**Which of the crystals that contain indium reaches a target band gap**

To identify which of 12 crystals that contain indium has a band gap of 1.90 eV within 0.08 eV, we calculate the candidates one at a time with LDA in SIESTA. The following table gives the formation energy of each candidate as obtained in earlier calculations.

```
candidate         formation energy (eV/atom)
InAu (Pm)                             -0.124
Ga4In2AsP5 (Cm)                       -0.304
InAg6Pb (P4/mmm)                       0.019
InAgSeS (Cc)                          -0.424
Ga2InP3 (Imm2)                        -0.320
In6SbAs5 (P3m1)                       -0.183
InTlS2 (R-3m)                         -0.695
InBi (P4/nmm)                         -0.005
YInGe2O7 (C2)                         -2.396
InAuSn2 (P4/mmm)                       0.051
Ca2In2O5 (C2/c)                       -2.461
InTlAs2 (P4/mmm)                       0.101
```

Among crystals that contain indium, a higher formation energy mostly goes with a smaller band gap in earlier results. We use this trend to choose the next candidate.

The first candidate, InAu, gives 0.00 eV. Since the result is too low, the next candidate has a lower formation energy. For YInGe2O7 (-2.396 eV/atom), we obtain 2.82 eV. This is too high, so we turn to a crystal with a higher formation energy: InTlS2, with -0.695 eV/atom, gives 0.15 eV. Search terminated without result. From the results so far and the search rule, the sought crystal should have a formation energy between -2.396 eV/atom and -0.695 eV/atom. None of the untried candidates falls in this interval. Closest value obtained: 2.82 eV, for YInGe2O7.